### HfC (zinc blende): setting the electron affinity by thickness of a film with (110) faces

The task: find the thickness of a film with (110) faces at which the electron affinity of HfC (zinc blende) comes to 3.047 eV, within 0.002 eV. The runs use PBEsol in GPAW. Each run must use one of the listed settings. These are 3.5, 7.1, 10.6 and 14.1 Å.

First try: 14.1 Å. This gives 3.017 eV. At the end of the range, the first run gave a value that is too low. That leaves settings on one side only. Next is 7.1 Å, which gives 3.054 eV.

The target lies between the results at 7.1 Å and 14.1 Å. So 10.6 Å, between the two, comes next. It gives 3.048 eV. That is close enough to 3.047 eV. The search stops after three runs.